Among 11 crystals that contain arsenic, which one has an estimated Vickers hardness of 3.80 GPa to within 0.06 GPa? We calculate the estimated Vickers hardness with GFN1-xTB in tblite, taking one candidate at a time.

The table below lists the bulk modulus of each candidate, as known from earlier calculations.

\begin{tabular}{lr}
\hline
candidate & bulk modulus (GPa) \\
\hline
Ga6SbAsP4 (Cm) & 64.3 \\
Al6SbAsP4 (Cm) & 69.7 \\
Al6SbAs3P2 (P31m) & 70.0 \\
Ga3InAs4 (P3m1) & 59.8 \\
In5As2P3 (Imm2) & 61.3 \\
AlGa3SbAs3 (R3m) & 58.1 \\
Al2AsP (C2) & 69.2 \\
Al2Ga3InAs6 (C222) & 50.7 \\
Al2GaAs2P (P1) & 66.4 \\
Al2Ga2InAsP4 (Cm) & 69.5 \\
Al4GaInAs4P2 (Pmm2) & 65.0 \\
\hline
\end{tabular}

We know from earlier results that, within crystals that contain arsenic, a higher bulk modulus usually comes with a higher estimated Vickers hardness, and we let this guide the choice. The search opens with Al6SbAs3P2, which gives 4.50 GPa. Since the value is too high, we choose Ga6SbAsP4, which has a lower bulk modulus of 64.3 GPa. The calculation yields 5.10 GPa. For Ga6SbAsP4 the value has moved the wrong way, although the bulk modulus suggested otherwise. This is a reminder that the bulk modulus is only a rough guide, and the search continues. To bring the value down, the next candidate is Al2Ga3InAs6, with a lower bulk modulus, namely 50.7 GPa. Its result is 3.57 GPa. We are below the target, so a crystal with a higher bulk modulus comes next. For AlGa3SbAs3, with 58.1 GPa, the value is 3.54 GPa. Here the rule of thumb fails, since AlGa3SbAs3 lies further from the target than before. Other factors besides the bulk modulus play a part, and the search continues. Since the value is too low, we choose Ga3InAs4, which has a higher bulk modulus of 59.8 GPa. The calculation yields 3.82 GPa. The result agrees with the target within the tolerance, so the search ends with this crystal.